For Mg (hcp), the share of Mg replaced by Li is changed until the volume per atom is 22.793 Å³, within 0.200 Å³. All runs are done with PBE in SIESTA. Only the values 0, 12.5, 62.5, 87.5 and 100 % can be sampled in the calculations.

The starting point is 100 %. It gives 19.774 Å³. Run one used the outermost setting, and the value came out too low. The remaining settings are all on one side. The search moved to 62.5 %. This run gave 20.189 Å³.

The last change helped but fell short. At 12.5 %, further along, the result is 22.280 Å³. The last two runs, joined by a straight line, point to about 0 %. At 0 %, the nearest available setting, the result is 22.776 Å³. This result lies close enough to the target of 22.793 Å³. The search stops after four runs.